# Biaxial strain in the (100) plane as a control on the mean nearest-neighbour distance of Rb6Br5Cl (C2/m)

Calculations with PBEsol in VASP are used to determine the biaxial strain in the (100) plane at which Rb6Br5Cl (C2/m) has a mean nearest-neighbour distance of 3.493 Å, to within 0.002 Å. It should be kept in mind that the calculations were restricted to -1, -0.5, 0, +0.5 and +1 %.

The first run, at +0.5 %, gives 3.486 Å.

The current value is too low, and the physics offers a clear guide here: stretching a crystal usually moves its atoms apart. Following this, the search turns to +1 %, where the value is 3.493 Å. With the result now inside the tolerance, the search ends. It required two runs in all.